Here I determine, with PBEsol calculations in VASP 6.6.1, the pressure at which Ba2Zr3PbO9 (P4/mmm) has a volume per atom of 14.16 Å³ within 0.04 Å³. Runs were possible only at 0, 2.5, 5, 7.5 and 10 GPa, so the answer is limited to these settings.

The run at 7.5 GPa comes first and gives 13.96 Å³.

The value so far is too low. Since pressure lowers the volume per atom, I moved to 5 GPa, which gave 14.15 Å³.

That is close enough to the target of 14.16 Å³, and the search ends here.